Which of the crystals that contain ruthenium has the wanted elastic constant C12?

I have 17 crystals that contain ruthenium to choose from and want one with an elastic constant C12 of 75.21 GPa, within 6.00 GPa. The elastic constant C12 is calculated with MACE-MPA-0 in MACE 0.3.16, candidate by candidate. I start from the formation energy of each candidate, known from earlier calculations:

```json
[
  {"candidate": "K2ZrRuO6", "structure": "Fm-3m", "formation energy (eV/atom)": -2.031},
  {"candidate": "NbRu2PbO6", "structure": "P4/mmm", "formation energy (eV/atom)": -0.962},
  {"candidate": "Al3NiPtRu", "structure": "P4mm", "formation energy (eV/atom)": -0.794},
  {"candidate": "LaRu3As2", "structure": "P6/mmm", "formation energy (eV/atom)": -0.484},
  {"candidate": "IrRuSiGe", "structure": "P4mm", "formation energy (eV/atom)": -0.318},
  {"candidate": "Ba2TlRuO6", "structure": "Fm-3m", "formation energy (eV/atom)": -1.780},
  {"candidate": "TiTaRuW", "structure": "F-43m", "formation energy (eV/atom)": -0.117},
  {"candidate": "AlCu2Ru", "structure": "F-43m", "formation energy (eV/atom)": -0.163},
  {"candidate": "RhRu3", "structure": "P-6m2", "formation energy (eV/atom)": 0.011},
  {"candidate": "AlCoRu", "structure": "I4mm", "formation energy (eV/atom)": -0.275},
  {"candidate": "LaDyRu6B4", "structure": "P6/mmm", "formation energy (eV/atom)": -0.439},
  {"candidate": "CoPt2RuSi8", "structure": "P4mm", "formation energy (eV/atom)": -0.396},
  {"candidate": "AlCo2Ru", "structure": "Heusler", "formation energy (eV/atom)": -0.110},
  {"candidate": "Al3NiCuRu", "structure": "P3m1", "formation energy (eV/atom)": -0.544},
  {"candidate": "Co3Ru2W", "structure": "P3m1", "formation energy (eV/atom)": 0.175},
  {"candidate": "IrRuO4", "structure": "P-42_1m", "formation energy (eV/atom)": -1.056},
  {"candidate": "VRuGe2", "structure": "Heusler", "formation energy (eV/atom)": -0.091}
]
```

For crystals that contain ruthenium, earlier results suggest that the elastic constant C12 is mostly higher where the formation energy is higher. I let this guide the search. The first candidate is TiTaRuW. Its elastic constant C12 comes out as 218.08 GPa. That is too high, so I turn to a crystal with a lower formation energy: Ba2TlRuO6, whose formation energy is -1.780 eV/atom. It gives 75.60 GPa. This is the crystal I was looking for, so the search ends here.